Finding the pressure at which Bi2Sb2Se3S3 (R3m) reaches a given lattice parameter a

We want to find the pressure that brings the lattice parameter a of Bi2Sb2Se3S3 (R3m) to 3.9342 Å, with a tolerance of 0.0040 Å, using PET-OMat-S+D3(BJ) calculations in UPET. In this exercise the calculations can be carried out only at the settings 0, 1, 2, 3 and 4 GPa, so the answer must be chosen from among these values.

Our first run is made at 0 GPa, and it gives 4.0182 Å. At this stage the value is too high. It is known that pressure usually shortens the lattice parameters, and so the setting 2 GPa should bring the value closer to the target. The run gives 3.9709 Å. If the last two results are joined by a straight line, the target falls at about 3.6 GPa. We calculate at 4 GPa, the available setting nearest to it, and get 3.9366 Å. That is close enough to 3.9342 Å to meet the tolerance, and the search is therefore finished.